This search concerns RbNaLi2Cl6 (Pmm2). We want the pressure at which its volume per atom is 21.881 Å³, within 0.200 Å³. All runs use PBEsol in VASP. Only the settings 0, 1.5, 3 and 4.5 GPa can be used for the runs.

First we calculate at 0 GPa. This gives 23.172 Å³. The current value is too high. Because pressure lowers the volume per atom, the next setting is 3 GPa. This run gives 20.493 Å³. A straight line through the last two points crosses the target near 1.4 GPa. The closest setting we can run is 1.5 GPa. It gives 21.769 Å³. This is within the tolerance, so the search ends.